# Adjustment of the mean nearest-neighbour distance of Ti (hcp) by variation of biaxial strain in the (0001) plane

At which biaxial strain in the (0001) plane does Ti (hcp) attain a mean nearest-neighbour distance of 2.838 Å, within 0.001 Å? The question was addressed by a series of PBEsol calculations in CP2K 2026.2. Of all conceivable settings, runs are possible only at -1, -0.5, 0, +0.5 and +1 %.

An initial calculation at 0 % resulted in 2.844 Å.

A value above the target was obtained, and one run alone gives no direction, so +0.5 % was tried next, with the result 2.841 Å.

A straight line through the last two runs reaches the target at about +1.00 %. The nearest available setting, +1 %, gave 2.838 Å.

This is within the tolerance of the target, and the search was ended after three runs.